We search 13 crystals that contain zinc for an effective electron mass of 0.433 mₑ, within 0.010 mₑ. Each candidate is calculated in turn with PBE in SIESTA. The geometries used here come from a prior PBEsol relaxation. The following table gives the band gap of every candidate. The values come from earlier calculations.

| candidate | band gap (eV) |
|---|---|
| ZnBeCd4Te4Se2 (P3m1) | 0.524 |
| ZnCd7Te8 (P3m1) | 0.952 |
| ZnBe3Se2S2 (R3m) | 1.888 |
| Zn5Te2S3 (C2) | 1.838 |
| Zn3Hg2SeS4 (R3m) | 0.762 |
| MgZn4O5 (I-4) | 1.377 |
| ZnSiO3 (Imm2) | 2.693 |
| Zn2Cd3TeSeS3 (P1) | 1.079 |
| ZnIn2S4 (spinel) | 1.500 |
| CaHf4Zn2SnO12 (Immm) | 3.626 |
| ZnCd3F8 (Cmmm) | 3.088 |
| MgZnAl4O8 (F-43m) | 4.601 |
| MgZn2CdS4 (Amm2) | 2.227 |

The choice is guided by earlier results for crystals that contain zinc. In these, the effective electron mass is mostly larger where the band gap is larger.

We start with MgZn4O5, which gives 0.203 mₑ. To bring the value up, a crystal with a larger band gap is chosen. This is ZnSiO3 (2.693 eV), which gives 0.331 mₑ. The linear estimate for the band gap is about 3.742 eV. CaHf4Zn2SnO12 comes closest among the remaining candidates, at 3.626 eV. Result: 0.758 mₑ. Drawing a straight line through the last two results gives a band gap near 2.916 eV. Next is ZnCd3F8, with 3.088 eV. It gives 0.426 mₑ. That is within the tolerance, so this crystal is the one sought. The search took four runs.